For Zn2SeS (P-4m2), the biaxial strain in the (001) plane is varied until the mean nearest-neighbour distance comes to 2.3767 Å, within 0.0020 Å. The calculations use PBEsol in Quantum ESPRESSO. Only the settings 0, +1.5, +3 and +4.5 % are available for runs.

Starting at 0 % gives 2.3571 Å. Value too low. The correction follows from the fact that stretching a crystal usually moves its atoms apart, so +1.5 % is run next and gives 2.3672 Å. A linear estimate from the last two runs puts the target near +2.9 %. The next run is at +3 %, the closest setting available, and gives 2.3774 Å. That meets the target of 2.3767 Å. Search complete.